Adjustment of strain along [0001] under uniaxial stress to reach the required volume per atom of CrSi2 (P6_422)

The task was to find the strain along [0001] under uniaxial stress at which the volume per atom of CrSi2 (P6_422) reached 11.47 Å³, within 0.02 Å³. This was determined with LDA calculations in GPAW. Runs were restricted to -2.4, -1.2, 0, +1.2 and +2.4 %.

At 0 %, the initial run yielded 11.40 Å³. The last result was too low. The next setting, +2.4 %, was chosen on the side indicated by the fact that stretching a crystal usually gives it more volume. It gave 11.56 Å³. A straight-line estimate through the last two results gave roughly +1.1 %. Rounded to the nearest available setting, +1.2 %, this yielded 11.48 Å³. The result met the target of 11.47 Å³ within the tolerance, so no further runs were made.